### Finding the pressure that gives Al3InN4 (P3m1) a chosen minimum direct gap

For Al3InN4 (P3m1), we search for the pressure that brings the minimum direct gap to 2.817 eV, accepting any result within 0.010 eV. All runs use G0W0@PBE in VASP. Before these calculations, all structures were relaxed with a different method, PBEsol. Runs are available at 0, 5, 10 and 15 GPa and at no other settings.

A first calculation at 0 GPa returns 2.590 eV. With the starting setting at the edge of what is available and its result below the target, the search can only proceed in one direction. It moves to 5 GPa, where the calculation returns 2.676 eV.

The linear estimate from the last two runs is about 13.2 GPa. The nearest setting we can use is 15 GPa, and it gives 2.816 eV. The result is close enough to the target of 2.817 eV, and no further runs are needed.